Density of crystals of space group C2: selection of a candidate

The density of 10 crystals of space group C2 is calculated one candidate after another with PBEsol in the unnamed plane-wave code, until one is within 0.10 g/cm³ of 4.76 g/cm³. The mean atomic mass of each candidate is already known and is listed below.

| candidate | mean atomic mass (u) |
|---|---|
| Ga2Ag2TeSe3 | 90 |
| Ta2Zn3CdN6 | 63 |
| In2Ag2TeSe3 | 101 |
| ZrCoSi2Ge2 | 59 |
| B3BiO6 | 34 |
| Ti2SiGeO8 | 27 |
| Cd3Te2Se | 112 |
| Ti4Ni3Si3Ge2 | 50 |
| Al2Ag2TeSe3 | 79 |
| SiGe3O8 | 31 |

The choice was guided by earlier results for crystals of space group C2, in which a higher mean atomic mass mostly comes with a higher density. The search begins with Ti4Ni3Si3Ge2, which gives 6.01 g/cm³. The value exceeds the target. Next is Ti2SiGeO8, whose mean atomic mass is lower, at 27 u. The result is 2.19 g/cm³. From the last two results, a linear estimate gives roughly 42 u for the mean atomic mass. The candidate left that comes nearest is B3BiO6 (34 u). It gives 4.81 g/cm³. The search ends here, as this crystal fits the target. In total, three runs were made.